Here I looked for the strain along [001] under uniaxial stress that gives YSc2Ga2N5 (Imm2) a uniaxial stress of 4.0 GPa, allowing a deviation of 0.5 GPa. All runs used LDA in the unnamed code. One thing to be aware of is that the setting cannot be varied freely. Runs are possible at -1.6, -0.8, +0.8 and +1.6 % and at no other values.

At −1.6 %, the starting point, the result is −5.7 GPa. The current result is too low, and more stretching needs more tensile stress. Putting those two together, the next setting to try was +0.8 %. It gave 2.4 GPa. From the last two runs, a linear estimate gives about +1.27 %. Taking the nearest available setting, +1.6 %, the result is 4.2 GPa. That is close enough to 4.0 GPa, so no further runs were needed.